**A target effective hole mass among crystals that contain hafnium**

The task is to pick, from 15 crystals that contain hafnium, one with an effective hole mass of 1.137 mₑ, allowing 0.030 mₑ either way. The effective hole mass of each candidate is calculated with PBE in CP2K, one at a time. Before these calculations, the structures had been relaxed with another method, PBE+D3(BJ).

The following table gives, for each candidate, the minimum direct gap found in earlier calculations.

```
candidate   structure  minimum direct gap (eV)
ZrHf3Se4S4       P3m1                    0.668
HfSnS4           P3m1                    1.760
Hf2BrN2Cl         R3m                    2.519
Hf5SeS9          P3m1                    1.336
ZrHfI8             P2                    1.900
Hf3TiS8          P2/m                    0.381
ZrHf2S6         P-3m1                    1.484
Hf4SeS7            Pm                    0.837
ZrHf3S8          P2/m                    0.820
ZrHf3Se4S4         Pm                    0.670
HfSb2H2O6       P-3m1                    3.036
Hf2SnS6         P-3m1                    1.708
ZrHf3SeS7          Cm                    0.709
ZrHfS4           C2/m                    0.758
HfTiI8             C2                    1.026
```

Among crystals that contain hafnium, earlier results show that the effective hole mass is mostly larger when the minimum direct gap is larger. This guided which candidate we tried.

First we calculate ZrHf2S6, which gives 0.658 mₑ. We need to bring the value up, so the next crystal should have a larger minimum direct gap. We pick Hf2BrN2Cl (2.519 eV) and get 1.125 mₑ. This is the crystal we were looking for, so the search ends here after two runs.